**Finding a target effective hole mass among crystals that contain yttrium**

Among 11 crystals that contain yttrium, one with an effective hole mass of 0.43 mₑ, within 0.06 mₑ, was sought. Each candidate was calculated in turn with SCAN in VASP. Relaxed structures were taken from prior r2SCAN calculations.

Values of the band gap were available from earlier calculations for all candidates. They are collected in the table below.

| candidate | structure | band gap (eV) |
|---|---|---|
| Y2Sc2InN5 | C2/m | 1.165 |
| LaYNb2O8 | P2 | 3.797 |
| YSc2N3 | P2/m | 0.396 |
| YSc2N3 | P2_1/m | 0.424 |
| YScAl4N6 | Cm | 1.807 |
| LaYSc2O6 | P4/mmm | 3.018 |
| Y2Sc3Al3N8 | Cm | 1.279 |
| Y2Sc4AlGaN8 | P1 | 0.957 |
| YSc4N5 | R-3m | 0.339 |
| LuYO3 | P3m1 | 4.690 |
| YSbO4 | I4_1/amd | 2.994 |

Among crystals that contain yttrium, a larger band gap mostly went with a larger effective hole mass in earlier results, and the search made use of this.

1. The search started from YSbO4, which gave 1.80 mₑ.
2. Being too high, this pointed to a crystal with a smaller band gap. The choice was YSc4N5, with 0.339 eV, and it gave 0.35 mₑ.
3. The straight line through the two latest results met the target at a band gap of about 0.485 eV, and YSc2N3 (P2_1/m), at 0.424 eV, was the nearest candidate left. It gave 0.36 mₑ.
4. The value fell short of the target, so the search moved to a larger band gap, taking Y2Sc2InN5 (1.165 eV). It gave 0.58 mₑ.
5. This was too high, so a crystal with a smaller band gap came next: Y2Sc4AlGaN8, with a band gap of 0.957 eV. It gave 0.53 mₑ.

The search ended without a match. Based on the results obtained and the rule that guided the search, the wanted crystal was expected to have a band gap between 0.424 eV and 0.957 eV, but none of the untried candidates fell in that range. The closest result was that of YSc2N3 (P2_1/m), at 0.36 mₑ.